The pressure at which the lattice parameter b of W2Si3Ge (Cmmm) equals 7.83 Å within 0.01 Å is sought. Calculations are carried out with PET-OMAD-S in UPET. No setting other than 0, 2.5, 5 and 7.5 GPa can be used in a run.

Starting at 0 GPa, the first result is 7.91 Å. The value obtained so far is too high. Since pressure usually shortens the lattice parameters, the next run is made with 5 GPa, which gives 7.86 Å. The last two runs are joined by a straight line, which meets the target at roughly 8.0 GPa. A run at 7.5 GPa, the nearest available setting, yields 7.83 Å. This result is accepted as within the tolerance, and the search is concluded.